### Finding the biaxial strain in the (110) plane that gives Ag2O (Pn-3m) a target volume per atom

The task is to find the biaxial strain in the (110) plane at which Ag2O (Pn-3m) has a volume per atom of 17.665 Å³, within 0.003 Å³. Calculations with PBEsol in SIESTA provide the answer. For this task, you pick your runs from -1.6, -0.8, 0, +0.8 and +1.6 % and from nothing else.

You start at 0 % and obtain 17.633 Å³.

This lies too low. To learn which way the value moves, a second run at +1.6 % follows, giving 17.566 Å³.

A straight line through the last two runs reaches the target at about -0.76 %. The nearest available setting is -0.8 %, which gives 17.658 Å³.

The result approaches the target without reaching it, so -1.6 % comes next and gives 17.666 Å³.

With this result the search is complete.

Between the runs, the value would hit exactly 17.665 Å³ near -1.500 %.